At what pressure does the lattice parameter c of Ge4Te3Se (Pm) come to 5.7498 Å, within 0.0100 Å? I answered this with PET-MAD-S 1.6 calculations in UPET. Because the available runs cover just 0, 2, 4 and 6 GPa, the question can only be answered to the resolution of these settings.

I started at 0 GPa, which gives 6.0243 Å. It is known that pressure usually shortens the lattice parameters. As the result up to this point was too high, this pointed towards 2 GPa, which gave 5.9042 Å. A straight line through the last two runs reaches the target at about 4.6 GPa. The nearest available setting is 4 GPa, which gives 5.8212 Å. The last two runs, joined by a straight line, point to about 5.7 GPa. At 6 GPa, the closest setting to that, the value is 5.7558 Å. The result is within the tolerance of the target, so the search finished after four runs.